At which biaxial strain in the (0001) plane does the mean nearest-neighbour distance of RbYb2TlSe2S2 (R3m) come to 2.833 Å, within 0.002 Å? I used PBEsol calculations in the unnamed plane-wave code to find out. I can only run the calculation at the following settings: -3.6, -2.4, -1.2 and 0 %.

The first run, at 0 %, gives 2.867 Å. The current value is too high. From physics, stretching a crystal usually moves its atoms apart. The next setting is therefore -1.2 %, and there the value is 2.855 Å. The linear estimate from the last two runs is about -3.4 %. I used -3.6 %, the nearest setting available, and it gives 2.833 Å. This is within the tolerance, so I ended the search here.